Calculations with PBEsol in Quantum ESPRESSO serve to establish the biaxial strain in the (001) plane at which Na2PtH4 (I4/mmm) attains a band gap of 2.035 eV, within 0.008 eV. The available runs are restricted to the settings -1, 0, +1 and +2 %.

The search starts at +1 %, where the result is 2.095 eV. The value is too high, but one run alone does not indicate the direction of change, so a second run follows at -1 %, giving 2.011 eV. A linear estimate from the last two runs places the target near -0.4 %. The closest setting available, 0 %, yields 2.053 eV. No setting meets the tolerance. The target of 2.035 eV lies between the results for the neighbouring settings -1 % and 0 %, but neither is close enough. The nearer of the two is 0 %, with 2.053 eV. Linear interpolation between the two results reaches the target at about -0.4 %.

A record of all runs, in the sequence performed, is given in the table below.

```
strain (%)	band gap (eV)
1	2.095
-1	2.011
0	2.053
```